**Matching the volume per atom of HfTiCu2Ge2 (I4mm) to a goal through the biaxial strain in the (110) plane**

The question here is at which biaxial strain in the (110) plane the volume per atom of HfTiCu2Ge2 (I4mm) reaches 15.23 Å³, within 0.05 Å³. We answer it with PBEsol calculations in VASP. The available settings are limited to 0, +1.2, +2.4 and +3.6 %.

Our first try is at 0 %, which gives 14.95 Å³. Our current value is too low, and stretching a crystal usually gives it more volume. The search therefore moves to +1.2 %, which gives 15.24 Å³. This lies within the tolerance around the target of 15.23 Å³, and the search stops after two runs.